For Pb7Bi4Se13 (C2/m), the question is which strain along [100] under uniaxial stress brings the uniaxial stress to -0.380 GPa, within 0.040 GPa. Runs with PBEsol in VASP settle it. We are restricted to the settings -1, -0.5, +0.5 and +1 %, since these are the only ones for which calculations can be run.

The search starts at +0.5 %, where the calculation gives 0.215 GPa. The value so far is too high. Since more stretching needs more tensile stress, the next setting lies on the side that corrects this, and it is -0.5 %. It gives -0.195 GPa. The last two runs, joined by a straight line, point to roughly -0.95 %. At -1 %, the nearest available setting, the result is -0.404 GPa. With this result inside the tolerance, the search is complete. It took three runs.